Which of the crystals that contain zirconium has the wanted formation energy

Our goal is a formation energy of -2.608 eV/atom, within 0.100 eV/atom, among 13 crystals that contain zirconium. We run PBE in VASP 6.6.1 on one candidate at a time. We start from the volume per atom of each candidate, which earlier calculations provide. The table shows the values.

```
candidate   structure  volume per atom (Å³)
RbLaZr2O6        Amm2                 14.68
Zr7Ni6B8         P6/m                 12.08
CaZrIn2O6         R32                 13.50
Tm2ZrV3Ge6       Immm                 17.67
Zr2NbGeO8       P-4m2                 11.27
ZrHf2GeO8       P-42m                 10.89
Zr2SiGeTe8       Pmmm                 31.88
CsZrCl3      P6_3/mmc                 30.47
ZrHf2TiO8       P-4m2                 11.04
ZrHf2Se6         Immm                 23.50
ZrHfCN             Cm                 12.36
Sr2ZrPbO6        Pmm2                 15.30
Zr2HfTaN4        P3m1                 11.63
```

Within crystals that contain zirconium, earlier results link the two properties. Crystals with a larger volume per atom mostly have a higher formation energy, and we pick the next candidate with this in mind.

The first candidate is ZrHf2Se6, and its formation energy comes out as -0.972 eV/atom.

To bring the result down, we choose ZrHfCN, whose volume per atom of 12.36 Å³ is smaller. Its result is -1.421 eV/atom.

That is too high, so we move to a crystal with a smaller volume per atom: ZrHf2GeO8, at 10.89 Å³. It gives -3.047 eV/atom.

A linear estimate from the last two results points to a volume per atom of roughly 11.29 Å³. The closest candidate left is Zr2NbGeO8, at 11.27 Å³, which gives -2.616 eV/atom.

This is the crystal we were looking for, so the search stops here.